Density across a set of crystals that contain lithium

The aim is to find, among 13 crystals that contain lithium, one with a density of 5.657 g/cm³ within 0.100 g/cm³. Candidates are calculated one after the other with PBEsol in VASP. Each candidate's mean atomic mass is known beforehand and is given here.

```
candidate    structure  mean atomic mass (u)
Li4ReO4           I4/m                  30.9
LiCuB2C2         P-3m1                  19.4
LiGdO2        I4_1/amd                  49.0
LiLa3       Cu3Au type                 105.9
LiGaSeS           P2/c                  46.9
Li2Ag2I2O       I4/mmm                  71.3
CaLi2Ta2O7      I4/mmm                  44.0
Li6Sb2Se5S          P1                  50.9
Li2IrO3           C2/m                  42.3
LiMg2GaS4        I-42m                  31.7
Li4VInO6            Cm                  24.1
NaLi2H3          P-3m1                   6.6
Li5In3O4            Pm                  36.9
```

Earlier results for crystals that contain lithium show that those with a higher mean atomic mass mostly have a higher density. This trend guides the choice of candidates.

For the first candidate, NaLi2H3, the density comes out as 1.129 g/cm³.

Being below the target, this calls for a higher mean atomic mass. Li2Ag2I2O, at 71.3 u, gives 5.747 g/cm³.

This result lies within the tolerance, so this crystal is the one looked for.